**Candidates from crystals of space group Imm2 for a given mean nearest-neighbour distance**

Using SevenNet 0.13.0 with SevenNet-0, candidates among 16 crystals of space group Imm2 are calculated one by one until one has a mean nearest-neighbour distance of 2.116 Å, within 0.030 Å.

Known mean atomic masses of the candidates:

```
candidate   mean atomic mass (u)
CdSiO3                        38
Al2In3As4P                    73
Zr2HfCN2                      67
Ir3Ru                        169
Li4Ag4S3O                     48
TaNbAsP                       95
Si2Ge3Pb                      80
KScCuO3                       33
HfTiRuN3                      62
GaIn4Sb4As                   109
Ti4TaCN4                      44
HfTaCrN3                      76
ZnCd2Te3                     112
ZrHfTaN3                      82
ZnSiO3                        28
ScGaCu2O4                     38
```

Earlier results for crystals of space group Imm2 show that those with a higher mean atomic mass mostly have a larger mean nearest-neighbour distance. This guides the choice. Run 1 is TaNbAsP. Result: 2.561 Å. To bring the value down, Ti4TaCN4 is chosen (mean atomic mass 44 u, lower). Result: 2.125 Å. This crystal fits the target, and the search ends after two runs.